To establish the pressure that gives Cd3SnTe2S2 (P4/mmm) a lattice parameter a of 4.0964 Å, within 0.0020 Å, a series of r2SCAN calculations is run in the unnamed plane-wave code. Calculations are available only at 0, 0.5, 1 and 2 GPa.

A first calculation at 0 GPa yields 4.1353 Å. The value obtained so far is too high. Since pressure usually shortens the lattice parameters, the next setting is 0.5 GPa, which gives 4.1244 Å. A straight line through the two most recent results suggests the target near 1.78 GPa. The closest available setting is at 2 GPa, and there the value is 4.0956 Å. With this result inside the tolerance, the search is complete after three runs.